At which thickness of a film with (11-20) faces does the mean nearest-neighbour distance of ZnAlPS (R3m) reach 2.3055 Å, within 0.0010 Å? Calculations with r2SCAN in the unnamed plane-wave code answer this. The choice of setting is limited to 5.7, 9.6, 13.4 and 17.2 Å.

The calculation at 5.7 Å comes first. It gives 2.2814 Å. The first run sat at an end of the range. Its value was too low. So only the settings on one side are left. We try 13.4 Å next and get 2.3014 Å.

Right direction, not far enough. We continue to 17.2 Å and get 2.3054 Å. This meets the target 2.3055 Å. No further runs are needed.

Here are all the runs, in the order in which they were made.

```
thickness (Å)	mean nearest-neighbour distance (Å)
5.7	2.2814
13.4	2.3014
17.2	2.3054
```